# Search among crystals of space group R3m for a target shear modulus

This search looked among 11 crystals of space group R3m for one with a shear modulus of 10 GPa, within 2 GPa. Candidates were calculated one after another using SevenNet-0 in SevenNet 0.13.0. Earlier calculations had already given the mean nearest-neighbour distance for every candidate, as shown in the following table.

```
candidate    mean nearest-neighbour distance (Å)
ZrHf2N2                                    2.268
GaAlSb2                                    2.694
MoSn3TeS7                                  2.538
Hf2Ti2TaN5                                 2.184
Si3C                                       2.004
LiHg5O3F5                                  2.160
K2Na3CuSb2                                 3.000
Al2In2SbAs3                                2.575
In7Cu4Sb                                   2.769
Cd2SeS                                     2.603
MgZn4S5                                    2.366
```

Among crystals of space group R3m, a larger mean nearest-neighbour distance mostly went with a lower shear modulus in earlier results, and the search made use of this.

The search began with Cd2SeS, whose shear modulus came out as 14 GPa. Being too high, this pointed to a crystal with a larger mean nearest-neighbour distance. The choice was GaAlSb2, with 2.694 Å, and it gave 17 GPa. The result for GaAlSb2 moved away from the target, against the rule of thumb, so the mean nearest-neighbour distance was not all that mattered. The search continued. Since the value was too high, In7Cu4Sb was calculated next, as its mean nearest-neighbour distance of 2.769 Å was larger. The result was 10 GPa. The search ended here, since this crystal was the one being looked for.